## Screening of crystals that contain copper by density

The task is to find which of 11 crystals that contain copper has a density of 11.7 g/cm³, within 0.4 g/cm³. The density is calculated for one candidate at a time with PBEsol in GPAW.

The following table gives the known mean atomic mass of each candidate.

```
candidate,structure,mean atomic mass (u)
Cr2Cu2AsP,P4mm,56.2
KMnCu3S4,P-43m,45.9
NbMnCo3Cu3,P-4m2,64.4
CuW2,fluorite,143.7
AlNiCuAg,F-43m,64.3
GaCu6Pb,Pmm2,82.3
Co5CuPt2,P3m1,93.5
CsRbCu2S4,C2/m,59.2
In2CuSn,C2/m,103.0
Fe2NiCu2,Immm,59.5
Hf2Cu3,P4/nmm,109.5
```

Among crystals that contain copper, a higher mean atomic mass has in earlier results mostly gone with a higher density, and the selection is made accordingly. The first calculation, for CsRbCu2S4, yielded 3.0 g/cm³. Too low. Following the rule of thumb, CuW2 was chosen next for its higher mean atomic mass of 143.7 u, and it gave 15.0 g/cm³. A linear estimate from the last two results placed the target at a mean atomic mass of about 120.5 u. The nearest candidate left was Hf2Cu3 (109.5 u), which gave 11.8 g/cm³. This identifies the crystal in question, and no further candidates were examined.